# Screening crystals of three elements by minimum direct gap

Among 11 crystals of three elements, we look for a crystal whose minimum direct gap equals 2.996 eV within 0.100 eV. Each candidate is calculated in turn with PBE0 in VASP 6.6.1. We use crystal structures that were previously relaxed with r2SCAN+rVV10.

The following table gives the mean atomic mass of each candidate, available before the search.

```
candidate,structure,mean atomic mass (u)
AlBN2,Pmm2,16.45
MgSn3O4,P4mm,55.55
WMo3Te8,Imm2,124.37
GePb5O8,P-1,88.33
ZnSn3O4,P4mm,60.69
PtSn3Se8,P-3m1,98.58
WMo3S8,Imm2,60.68
GeSn3O4,P4mm,61.59
SnPb5O8,P-1,91.62
W3MoTe8,Imm2,139.02
Bi4Te3S3,C2/m,131.49
```

For crystals of three elements, earlier results link a higher mean atomic mass to a smaller minimum direct gap in most cases, which directs the search. The first candidate, W3MoTe8, gives 2.003 eV. Since the result is too low, the next candidate has a lower mean atomic mass. For PtSn3Se8 (98.58 u), we obtain 2.239 eV. This is too low, so we turn to a crystal with a lower mean atomic mass: GeSn3O4, with 61.59 u, gives 2.835 eV. The last two results place the target at a mean atomic mass of about 51.60 u on a straight line. Nearest among the remaining crystals is MgSn3O4 (55.55 u), which gave 2.996 eV. With this result, the search finds the crystal that matches the target of 2.996 eV.